**Finding the strain along [100] under uniaxial stress that gives Ba2TaBiO6 (C2/m) the wanted band gap**

Which strain along [100] under uniaxial stress gives Ba2TaBiO6 (C2/m) a band gap of 2.39 eV, within 0.01 eV? Calculations with PBEsol in VASP 6.6.1 will tell us. Here the choice is fixed in advance: a run is possible at -1, 0, +1 and +2 % and at no other setting.

Starting with 0 %, the result is 2.35 eV. Lower than we want. A single run can't show the direction, so we take +1 % next and get 2.39 eV. So we are within the tolerance of the target and can stop here.